Searching crystals of three elements for a given band gap

Here's the question. We have 12 crystals of three elements. Which one has a band gap of 3.1 eV, within 0.1 eV? We calculate the band gap with HSE03 in VASP, one candidate at a time. The geometries here were relaxed with PBEsol first. These calculations used them as they were. For each candidate we already know the mean atomic mass. Here it is:

| candidate | structure | mean atomic mass (u) |
|---|---|---|
| HfTiSe4 | Pc | 90.4 |
| Sr3SbN | Pm-3m | 79.7 |
| CsCu2Cl3 | Cmcm | 61.1 |
| Cs2ReCl6 | Fm-3m | 73.9 |
| Hf3WO8 | Pmmm | 70.6 |
| ZrTiO4 | Cmmm | 33.8 |
| ScBN2 | R3m | 20.9 |
| MgHgTe2 | P-4m2 | 120.0 |
| Mg2SeS | R-3m | 39.9 |
| CsCuSe2 | Cmcm | 88.6 |
| PbTiO3 | R3m | 60.6 |
| ScGaO3 | R-3 | 32.5 |

Here is a useful trend. Among crystals of three elements, when the mean atomic mass is higher, the band gap is mostly smaller. Earlier results show this. We follow it.

For HfTiSe4, the band gap is 0.7 eV. That's our starting point.

That's below the target. We go for a lower mean atomic mass: PbTiO3, with 60.6 u. Result: 3.1 eV.

This crystal fits. The search ends here.